At which shear strain between [001] and [010] does the mean nearest-neighbour distance of Hf2TiVO8 (P2/m) reach 1.983 Å, within 0.001 Å? Calculations with SevenNet-0 in SevenNet are used to answer this question. Calculations are available only at the following settings: 0, +1.5, +3 and +4.5 %.

The first run, at 0 %, gives 1.991 Å. With the extreme setting of the first run giving too high a result, every remaining candidate lay on a single side of it. Of these, +3 % was tried next, and the calculation returned 1.983 Å. This satisfies the requirement. The setting +3 % gives 1.983 Å, close enough to 1.983 Å, after two runs.